# Matching a target band gap within a set of crystals that contain oxygen

A search is made among 16 crystals that contain oxygen for a band gap of 2.8 eV, within 0.2 eV. One candidate at a time is calculated, with PBEsol+D3(BJ) in Quantum ESPRESSO. Relaxation of the structures was done earlier, with PBEsol, a different method.

The mean atomic mass of each candidate is already known and is listed below.

| candidate | mean atomic mass (u) |
|---|---|
| Mg2GeSnO6 (Cm) | 33.59 |
| Si3GeO8 (Immm) | 23.74 |
| MgCdSn2O6 (R3) | 47.01 |
| ZnAlAuO4 (R3m) | 50.48 |
| KLaO2 (R-3m) | 52.50 |
| SiO2 (rutile) | 20.03 |
| CaMgC2O6 (R-3) | 18.44 |
| SiO2 (I4_1/amd) | 20.03 |
| CdAl2O4 (spinel) | 32.91 |
| Mg3ZnO4 (C2/m) | 25.29 |
| Mg2SiGeO6 (Cm) | 24.53 |
| Zn2CuO3 (I4/mmm) | 40.38 |
| SiO2 (C222_1) | 20.03 |
| La4TeSeO4 (P2/m) | 82.62 |
| CuO (P4_2/mmc) | 39.77 |
| LiAsO3 (R-3) | 25.97 |

Earlier results for crystals that contain oxygen show that those with a higher mean atomic mass mostly have a smaller band gap. This was used to guide the choice.

1. CaMgC2O6 is calculated first. Its band gap comes out as 5.1 eV.
2. Above target, so the next candidate has a higher mean atomic mass: Mg2GeSnO6 at 33.59 u, giving 0.4 eV.
3. A straight line through the last two points meets the target at a mean atomic mass of about 25.85 u. LiAsO3 is taken as nearest, at 25.97 u, and gives 3.6 eV.
4. The value lies above the target. A higher mean atomic mass is therefore sought, and CdAl2O4, at 32.91 u, gives 2.7 eV.

This crystal is the one sought, and the search ends.